### Screening crystals of four elements for a given volume per atom

The volume per atom of 13 crystals of four elements is calculated one candidate after another with PBE in VASP, until one is within 0.700 Å³ of 14.455 Å³.

The mean atomic mass of each candidate is already known and is listed below.

| candidate | mean atomic mass (u) |
|---|---|
| Li2TaNbO6 (C2/c) | 38 |
| Pb2BiAsS6 (C2/m) | 89 |
| V8Al2C3N3 (P3m1) | 34 |
| YSc2AlO6 (R32) | 30 |
| Ba3Ni4Si4Ge12 (I4/mmm) | 71 |
| Al5Ga2BN8 (P3m1) | 25 |
| KNaP2O6 (R3) | 22 |
| ScRh6AsP3 (P-6) | 75 |
| MgZn5Sn2Te8 (P3m1) | 101 |
| LaLuNb2O8 (C2) | 52 |
| TaNbVN3 (Pm) | 61 |
| Ge2Sb2Se2S3 (Cm) | 71 |
| Mg2Cd2TeS3 (P3m1) | 62 |

For crystals of four elements, earlier results indicate that the volume per atom is mostly larger when the mean atomic mass is higher. This rule guided the next choice.

Li2TaNbO6 is calculated first. Its volume per atom is 12.530 Å³.

The result is too low, so a crystal with a higher mean atomic mass is chosen next: TaNbVN3, with 61 u. It gives 10.243 Å³.

Contrary to the rule of thumb, TaNbVN3 gives a value further from the target, so mean atomic mass is not the only factor. Because the result is too low, ScRh6AsP3 is calculated next, as its mean atomic mass of 75 u is higher. It gives 14.680 Å³.

The result matches the target of 14.455 Å³, so this is the crystal sought. The search took three runs.